At which share of Se replaced by Te does the lattice parameter a of TlBiSe2 (R-3m) come to 7.66 Å, within 0.02 Å? The question is addressed by calculations with PBEsol, carried out in ABINIT 10.8.3. Calculations are available only at 0, 25, 50, 75 and 100 %, so the question can be answered only for these settings.

At 100 %, the initial calculation yields 7.80 Å. Because the opening run at the extreme end of the range already produced a value above the target, the search could move in one direction only. At 50 % the result was 7.50 Å.

A linear estimate based on the last two results gives about 77 %. At 75 %, the nearest available setting, the value is 7.67 Å. In total three runs were needed, as this result falls within the tolerance.